The volume per atom of InI (Cmcm) depends on the pressure. Which pressure gives 32.91 Å³, within 0.30 Å³? r2SCAN calculations in GPAW are used to find out. Runs are available only at 0, 1.5, 3 and 6 GPa.

The search starts at 0 GPa. The result is 37.48 Å³. The value so far is too high. Since pressure lowers the volume per atom, the next setting is 1.5 GPa. It gives 34.74 Å³. The last two runs, joined by a straight line, point to about 2.5 GPa. The closest available setting is 3 GPa, which gives 32.99 Å³. This is within the tolerance. The search ends.

The table below gives every run described above, in order.

<table>
<tr><th>pressure (GPa)</th><th>volume per atom (Å³)</th></tr>
<tr><td>0</td><td>37.48</td></tr>
<tr><td>1.5</td><td>34.74</td></tr>
<tr><td>3</td><td>32.99</td></tr>
</table>